We want to find the strain along [001] under uniaxial stress at which TiN (rock salt) has a volume per atom of 9.02 Å³, give or take 0.01 Å³. To find it, we run LDA in CP2K. Runs exist for -2, -1, 0, +1 and +2 %. Those are the only settings we can pick from.

We start at 0 % and get 9.08 Å³. The value so far is too high. We know that stretching a crystal usually gives it more volume, so the next setting should lie on the side that corrects this. That points to -2 %, which gives 8.96 Å³. Using a straight line through the two latest runs, we'd expect the target at about -1.0 %. We run the nearest setting, -1 %, and get 9.02 Å³. This result is within the tolerance, which ends the search.

The table below gathers the runs we just walked through, listed in the order they were done.

| strain (%) | volume per atom (Å³) |
|---|---|
| 0 | 9.08 |
| -2 | 8.96 |
| -1 | 9.02 |